**Control of the density of CsK3Cl4 (Pm-3m) by the biaxial strain in the (001) plane**

Using PBE in VASP 6.6.1, we determine the biaxial strain in the (001) plane at which CsK3Cl4 (Pm-3m) attains a density of 2.28 g/cm³, to within 0.01 g/cm³. We compute this quantity only at -1.6, -0.8, 0, +0.8 and +1.6 %.

A first calculation at 0 % gives 2.25 g/cm³. So far the value is too low. The known trend that stretching a crystal usually lowers its density points toward -0.8 %, and the run there produces 2.28 g/cm³. This run satisfies the tolerance and completes the search.